We sought the thickness of a film with (11-20) faces at which the electron affinity of MgZnTe2 (P3m1) reaches 3.40 eV, within 0.02 eV, using PBE calculations in GPAW 26.7.0. The calculations are limited to 4.5, 6.7, 8.9 and 11.2 Å.

The first run, at 11.2 Å, gave 3.46 eV. The search began at an extreme setting. That run gave a value above the target. All remaining candidates therefore lie on one side. The next run, at 6.7 Å, gives 3.29 eV.

The runs at 6.7 Å and 11.2 Å enclose the target. The next run, at 8.9 Å, gave 3.39 eV. This meets the tolerance. In total, the search required three runs.